Aim: find the strain along [001] under uniaxial stress at which the band gap of Lu2S3 (Pnma) reaches 1.039 eV, within 0.004 eV. Calculations with r2SCAN in VASP 6.6.1 answer this. The available settings are -2, -1, 0, +1 and +2 %. No other setting can be run.

At 0 %, the first run gives 1.019 eV. The value is too low. One run does not show the direction. A second run at +2 % gives 1.062 eV. The last two runs define a straight line. It meets the target near +0.9 %. The closest setting is +1 %, which gives 1.041 eV. This lies within the tolerance. The search is complete after three runs.

The runs are collected in the table below. The order is that of execution.

| strain (%) | band gap (eV) |
|---|---|
| 0 | 1.019 |
| 2 | 1.062 |
| 1 | 1.041 |